This work finds, by GFN1-xTB calculations with tblite, the biaxial strain in the (010) plane for which the minimum optical phonon frequency of BN (Fmm2) equals 600 cm⁻¹ to within 3 cm⁻¹. The accessible settings are limited to -2.4, -1.2, 0, +1.2 and +2.4 %.

A first calculation at 0 % returns 635 cm⁻¹. Above target after one run, the search continues at +2.4 %, with a result of 655 cm⁻¹.

Reversing direction, we run at −1.2 % and obtain 619 cm⁻¹. From a straight line through the two latest results, the target lies near −3.1 %. We use −2.4 %, the closest setting, and obtain 599 cm⁻¹. This lies within the tolerance of the target, so the search ends after four runs.